The density of NbVO5 (Cm) is to be brought to 4.450 g/cm³, within 0.020 g/cm³, by choosing the pressure. Calculations use PBEsol in VASP 6.6.1. Only the settings 0, 4, 8, 12 and 16 GPa are available for calculation.

The search starts at 0 GPa, which gives 4.104 g/cm³. The last result was too low. The relevant physical fact is that pressure raises the density. Accordingly, 8 GPa was chosen next. This run gave 4.320 g/cm³. A straight line through the last two runs reaches the target at about 12.8 GPa. The nearest available setting is 12 GPa, which gives 4.410 g/cm³. The direction was right, but the step was short. At 16 GPa, further on, the result is 4.494 g/cm³. The results for 12 GPa and 16 GPa lie on either side of the target of 4.450 g/cm³. These two settings are neighbours in the available set. Both results miss the tolerance. The nearer one belongs to 12 GPa and equals 4.410 g/cm³. The target would be reached at about 13.9 GPa on a straight line between them.

All runs described above are collected in the following table in chronological order.

\begin{tabular}{lr}
\hline
pressure (GPa) & density (g/cm³) \\
\hline
0 & 4.104 \\
8 & 4.320 \\
12 & 4.410 \\
16 & 4.494 \\
\hline
\end{tabular}